## The thickness of a film with (110) faces at which BaS (rock salt) reaches a target electron affinity

This section describes how I searched for the thickness of a film with (110) faces at which the electron affinity of BaS (rock salt) equals 2.07 eV within 0.04 eV, with calculations at the WC level in GPAW. All calculations used structures that had previously been relaxed with LDA. Only 4.4, 8.9, 13.3 and 17.8 Å can be used as settings.

The first run, at 8.9 Å, gives 1.84 eV. The first result lies below the target. To find out which way to go, I made a second run at 4.4 Å and obtained 1.40 eV. The last step went in the wrong direction, so I moved to the other side, to 17.8 Å. It gives 2.21 eV. Since the results at 8.9 Å and 17.8 Å bracket the target, the next run was at 13.3 Å, between the two. It yields 2.09 eV. This is within the tolerance of the target, so I stopped the search here.